Search for a target band gap among crystals that contain fluorine

A crystal with a band gap of 5.03 eV within 0.20 eV is sought among 10 crystals that contain fluorine. The calculations, performed one candidate at a time, employ PBE0@PBE in GPAW 26.7.0. All calculations were performed on structures previously relaxed at the rev-vdW-DF2 level.

Known values of mean atomic mass for the candidates are given below.

```
candidate	structure	mean atomic mass (u)
GeF2	P2_12_12_1	36.88
Ge2AsF	Pmn2_1	59.79
CaSn2PbI4F4	P4mm	89.02
CaSnI2F2	P4mm	75.10
SnPbI2F2	P4mm	102.95
GeF2	Pnma	36.88
ZrSnF6	P2/c	40.49
Sn4AsClF4	Cm	66.12
Ge2NF	Aem2	44.57
Sn2AsF	Pmn2_1	82.83
```

Earlier results for crystals that contain fluorine show that those with a higher mean atomic mass mostly have a smaller band gap. This tendency guides the choice of candidates. The first candidate is ZrSnF6, with a calculated band gap of 6.01 eV. The value lies above the target. The next candidate, Ge2AsF, has a higher mean atomic mass of 59.79 u and gives 1.70 eV. A linear estimate from the two most recent results suggests a mean atomic mass of approximately 44.88 u. The nearest remaining candidate is Ge2NF, with 44.57 u, which yields 1.79 eV. The search ends without a crystal meeting the target of 5.03 eV. Given the computed values and the selection rule, a suitable crystal should have a mean atomic mass in the range 40.49 u to 44.57 u, yet no untried candidate lies in that range. The nearest value, 6.01 eV, was obtained for ZrSnF6.